To find the share of Ca replaced by Cd at which CaCN2 (R-3m) attains a lattice parameter b of 3.6398 Å, within 0.0050 Å, we performed a series of rev-vdW-DF2 calculations with CP2K. Since runs are possible only at 0, 33.3, 66.7 and 100 %, the answer is restricted to these values.

The first calculation, at 66.7 %, gives 3.6030 Å. With the value below the target and only one run available, we probed the dependence with a calculation at 0 %, which gives 3.6905 Å.

The straight line defined by the last two results crosses the target at approximately 39 %, so the next run was made at 33.3 %, the nearest available setting. It yields 3.6389 Å. This is close enough to the target of 3.6398 Å to fall within the tolerance, which ended the search.